# Locating the wanted change in volume per atom among point defects in crystals that contain niobium

Goal: a change in volume per atom of -0.860 %, within 0.100 %, among 15 point defects in crystals that contain niobium. One candidate per run, calculated with rev-vdW-DF2 in VASP.

The following distances to the site's neighbours come from earlier calculations on the candidates.

| candidate | crystal structure | defect | mean distance to neighbours (Å) |
|---|---|---|---|
| NbSnS4 | P3m1 | In-doped, cell of 24 atoms | 2.6232 |
| NbWS4 | P-6m2 | Fe-doped, cell of 24 atoms | 2.3306 |
| NbWTe2S2 | P-6m2 | Re-doped, cell of 24 atoms | 2.4316 |
| NbSbI | P-6m2 | 12.5% Te | 2.7782 |
| NbMoSe3S | P3m1 | Fe-doped, cell of 36 atoms | 2.4517 |
| NbW3SeS7 | P3m1 | Cl-doped, cell of 36 atoms | 2.5199 |
| NbWTe2Se2 | P3m1 | 25% V | 2.6057 |
| NbMoSe4 | P-6m2 | 6.25% Sb | 2.7454 |
| NbW2SnS8 | P-6m2 | Te-doped, cell of 36 atoms | 2.7986 |
| HfNbTe4 | P-6m2 | 6.25% As | 2.6311 |
| NbS2 | R3m | 8.33% Sb | 2.6354 |
| NbWSe3S | P3m1 | 16.7% As | 2.5697 |
| NbSe2 | P-6m2 | Cl-doped, cell of 36 atoms | 2.5568 |
| NbMo3Se8 | P-6m2 | P-doped, cell of 36 atoms | 2.4186 |
| NbSnSe2S2 | P3m1 | Ta-doped, cell of 24 atoms | 2.5662 |

Among point defects in crystals that contain niobium, earlier results show that a larger distance to the site's neighbours mostly goes with a larger change in volume per atom. This guides the choice of candidates.

First, Te-doped NbW2SnS8 is calculated. Its change in volume per atom is 2.151 %.

Too high. A candidate with a smaller distance to the site's neighbours is next, Cl-doped NbW3SeS7 (2.5199 Å), which gives 0.130 %.

Linear estimate: distance to the site's neighbours of about 2.3834 Å. Nearest remaining candidate: P-doped NbMo3Se8 (2.4186 Å), giving -0.910 %.

P-doped NbMo3Se8 gives -0.910 %, which meets the target of -0.860 %. The search took three runs.